### The volume per atom of crystals of space group R-3c: a targeted search

The aim is to find, among 8 crystals of space group R-3c, a crystal whose volume per atom is 9.4 Å³ to within 0.2 Å³. Candidates were calculated one after another using CHGNet 0.3.0 in the chgnet package.

The table below lists the mean atomic mass of each candidate, which is already known.

```
candidate	mean atomic mass (u)
LuBO3	46.76
InBO3	34.73
GaBO3	25.71
VBO3	21.95
Sr3NiIrO6	55.43
AlBO3	17.16
AlF3	20.99
Sr3FeIrO6	55.17
```

Earlier results for crystals of space group R-3c show that those with a higher mean atomic mass mostly have a larger volume per atom. This tendency guides the choice of the next candidate.

The search begins with Sr3NiIrO6, which gives 13.8 Å³. As the result exceeds the target, the search moves to a lower mean atomic mass. The next candidate, VBO3 (21.95 u), yields 9.4 Å³. Since the value is within the tolerance, this crystal is identified as the one sought, and no further candidates need to be examined.